Strain along [100] under uniaxial stress as a handle on the mean nearest-neighbour distance of Sr2HfTiO6 (P4/mmm)

The question is at which strain along [100] under uniaxial stress the mean nearest-neighbour distance of Sr2HfTiO6 (P4/mmm) reaches 2.1217 Å, within 0.0008 Å. I answered it with PBEsol calculations in VASP. Runs are limited to -2, -1, 0, +1 and +2 %, and no other settings are available.

The first setting tried is 0 %, which gives 2.1373 Å.

As the value is too high and stretching a crystal usually moves its atoms apart, the search shifts to -2 %. That run gave 2.1216 Å. That's within the tolerance, so the search is done.